Screening films with (110) faces that contain oxygen for band gap

Which of 9 films with (110) faces that contain oxygen has a band gap of 2.40 eV, to within 0.10 eV? The band gap is obtained candidate by candidate from LDA calculations in Quantum ESPRESSO 7.5. Each candidate's mean nearest-neighbour distance has been determined in earlier calculations. The values are as follows.

\begin{tabular}{lrrr}
\hline
candidate & crystal structure & film & mean nearest-neighbour distance (Å) \\
\hline
Si4SeO7(110) & – & 12 Å, Se at the surface & 1.6455 \\
HfSiO4(110) & I4\_1/amd & 4.6 Å & 1.7148 \\
LiInO(110) & P4/mmm & 10.4 Å & 2.0590 \\
MgO(110) & rock salt & 8.8 Å & 2.0135 \\
NiO(110) & – & 9 Å, Ni at the surface & 1.9513 \\
Cu3AgO2(110) & Cmce & 8.7 Å & 1.8778 \\
Mg3Ni2O5(110) & – & 8 Å, Ni at the surface & 1.8486 \\
ZnNi2O3(110) & – & 9 Å, Zn at the surface & 1.9961 \\
In2Si2O7(110) & C2/m & 10.3 Å & 1.7098 \\
\hline
\end{tabular}

Earlier results for films with (110) faces that contain oxygen show that those with a larger mean nearest-neighbour distance mostly have a smaller band gap. This trend guides the choice of candidates.

MgO(110) is taken first and gives 2.16 eV.

This is too low, so a crystal with a smaller mean nearest-neighbour distance is taken next: ZnNi2O3(110), whose mean nearest-neighbour distance is 1.9961 Å. It gives 0.00 eV.

The result for ZnNi2O3(110) moved away from the target, contrary to the rule of thumb, so the mean nearest-neighbour distance does not determine the outcome alone. The search continues. As the result falls short of the target, the next candidate has a smaller mean nearest-neighbour distance. This is In2Si2O7(110), at 1.7098 Å, which gives 2.45 eV.

The result matches the target of 2.40 eV within the tolerance, so this is the crystal that was looked for.